Choosing the biaxial strain in the (010) plane for a desired strain normal to the plane in NiPtSi2 (Pmc2_1)

The strain normal to the plane of NiPtSi2 (Pmc2_1) depends on the biaxial strain in the (010) plane, and the task is to find the setting at which it equals −1.9 % within 0.2 %. All calculations use LDA in VASP 6.6.1. The calculations are possible at the settings -2, -1, +1 and +2 % and at no others.

As a starting point, a run at −1 % yields 1.0 %.

So far the value is too high. Since a crystal that is stretched in a plane usually gets thinner across it, the next setting should lie on the side that corrects this, and +1 % was chosen. It gave −1.0 %.

Drawing a straight line through the last two runs places the target near +1.9 %. The closest setting that can be used is +2 %, and there the result is −1.9 %.

This is within the tolerance, and the search ends here after three runs.